## Finding the strain along [0001] under uniaxial stress that gives HfB2 (P6/mmm) its wanted volume per atom

Calculations with r2SCAN in VASP tell us at which strain along [0001] under uniaxial stress the volume per atom of HfB2 (P6/mmm) equals 9.942 Å³ within 0.010 Å³. Only the settings -1.6, -0.8, 0, +0.8 and +1.6 % are available for a run, and the search stays within them.

Starting at +0.8 %, we find 9.910 Å³.

The current result is too low. Since stretching a crystal usually gives it more volume, the next run moves to +1.6 %, which gives 9.960 Å³. No available setting meets the target of 9.942 Å³. The neighbouring settings +0.8 % and +1.6 % bracket it, yet both miss the tolerance. Of the two, +1.6 % comes closest at 9.960 Å³, and a linear interpolation places the target near +1.31 %.